The task is to find, among 12 crystals of space group P-3m1, a crystal with a density of 5.5 g/cm³, within 0.3 g/cm³. We calculate the density for one candidate after another, with r2SCAN in the unnamed code. For every candidate the mean atomic mass is known in advance, as listed below.

<table>
<tr><th>candidate</th><th>mean atomic mass (u)</th></tr>
<tr><td>WMoC2</td><td>75.95</td></tr>
<tr><td>Ga2Ni9Ge</td><td>61.69</td></tr>
<tr><td>MgBe2As2</td><td>38.43</td></tr>
<tr><td>Nb4W5</td><td>143.42</td></tr>
<tr><td>CuPd5Sn6</td><td>108.99</td></tr>
<tr><td>Y2InN3</td><td>55.78</td></tr>
<tr><td>Ba3ZrNb2O9</td><td>55.53</td></tr>
<tr><td>Zr2TiO6</td><td>36.26</td></tr>
<tr><td>Ba2CaZr3O9</td><td>48.83</td></tr>
<tr><td>GaInCu2O4</td><td>46.95</td></tr>
<tr><td>BaSr2MgSi2O8</td><td>37.22</td></tr>
<tr><td>Cs2LiGaF6</td><td>45.65</td></tr>
</table>

Among crystals of space group P-3m1, a higher mean atomic mass has mostly gone together with a higher density in earlier results. This helps us decide which candidate to try next.

Our starting candidate is Nb4W5. Its density turns out to be 14.3 g/cm³. That lies above the target, so we look for a lower mean atomic mass. The choice is Ba3ZrNb2O9, whose mean atomic mass is 55.53 u, and the result is 6.5 g/cm³. The last two results give a linear estimate. The target should lie at a mean atomic mass of about 44.26 u. Among those left, Cs2LiGaF6 is closest at 45.65 u. It yields 4.5 g/cm³. From a linear estimate based on the last two runs, the target should lie at a mean atomic mass near 50.59 u. The closest candidate left is Ba2CaZr3O9, with 48.83 u. Its result is 5.6 g/cm³. Since this falls within the tolerance, this crystal is the answer, found after four runs.